### Finding the strain along [11-20] under uniaxial stress that gives AlGaIn2O6 (R3) a desired minimum direct gap

We ask at which strain along [11-20] under uniaxial stress the minimum direct gap of AlGaIn2O6 (R3) reaches 2.144 eV, within 0.007 eV, and answer this with PBEsol calculations in VASP 6.6.1. Runs are available at -3, -1.5, 0, +1.5 and +3 % and at no other settings.

The first run, at -1.5 %, gives 2.166 eV. This is too high, and a single run does not tell us which way to go, so we made a second run at -3 %. It gives 2.168 eV. We had moved the wrong way, so the next run was placed at 0 %, on the other side. The result is 2.148 eV. This is close enough to 2.144 eV to satisfy the tolerance, and the search stops at this point.